**Screening crystals of space group P-1 for a specified volume per atom**

Which of 8 crystals of space group P-1 has a volume per atom of 12.391 Å³, to within 0.400 Å³? To answer this, the volume per atom is calculated with r2SCAN+D3(BJ)-ATM in the unnamed code for one candidate at a time. The table below gives the mean atomic mass of every candidate, which is known in advance.

```json
[
  {"candidate": "Ba2LaRuO6", "mean atomic mass (u)": 61.06},
  {"candidate": "HC4IN", "mean atomic mass (u)": 27.14},
  {"candidate": "H2C7S6", "mean atomic mass (u)": 18.56},
  {"candidate": "SbI3Cl8", "mean atomic mass (u)": 65.51},
  {"candidate": "SbI3F8", "mean atomic mass (u)": 54.54},
  {"candidate": "HC4BrN", "mean atomic mass (u)": 20.42},
  {"candidate": "TeH5C9ClO", "mean atomic mass (u)": 17.19},
  {"candidate": "HC4NCl", "mean atomic mass (u)": 14.07}
]
```

For crystals of space group P-1, earlier results suggest that a higher mean atomic mass usually accompanies a larger volume per atom, and the candidates are chosen with this in mind. The first candidate is SbI3Cl8, for which the volume per atom comes out as 32.011 Å³. Since the value exceeds the target, the next candidate should have a lower mean atomic mass. The choice falls on TeH5C9ClO (17.19 u), which gives 12.186 Å³. The result matches the target of 12.391 Å³, so this crystal is the one sought.